Cd3Br4F2 (I4/mmm): choosing the share of Cd replaced by Zn to reach a given volume per atom

I searched for the share of Cd replaced by Zn at which the calculated volume per atom of Cd3Br4F2 (I4/mmm) equals 23.122 Å³ within 0.200 Å³. All runs used LDA in CP2K. Only a fixed set of settings could be run, namely 0, 33.3, 66.7 and 100 %.

The starting point was 33.3 %, where the value came out as 28.565 Å³. The result lay above the target, and with only one run the direction was unclear. A run at 100 % gave 23.016 Å³. The result meets the target of 23.122 Å³ within the tolerance, which ended the search after two runs.